Target: lattice parameter c of CsHf2InO6 (P4/mmm) at 8.1893 Å ± 0.0060 Å. Variable: pressure. Method MACE-MPA-0, program MACE. Runs are available only at 0, 3, 6 and 9 GPa.

The first calculation, at 0 GPa, gives 8.2378 Å. 3 GPa was chosen next because pressure usually shortens the lattice parameters and the value so far is too high. It gives 8.1920 Å. This is within the tolerance around the target of 8.1893 Å, so the search ends here after two runs.